Using PET-OMat-S+D3(BJ) in UPET 0.3.1, I searched for the share of Sb replaced by P at which GaInSb2 (P3m1) has a lattice parameter c of 6.64 Å, with a tolerance of 0.04 Å. Only a fixed set of settings was available for the calculations, namely 0, 16.7, 50, 83.3 and 100 %, so the answer has to be one of these.

Starting at 50 % gives a value of 6.96 Å. This is too high, and one run does not show which way to go, so a second run was made at 0 %. It gives 7.36 Å. A straight line through the last two runs reaches the target at about 90 %. The nearest available setting is 83.3 %, which gives 6.71 Å. A linear estimate based on the last two runs gives about 92 %. The nearest available setting is 100 %, and there the result is 6.61 Å. As this falls within the tolerance, no further runs were needed.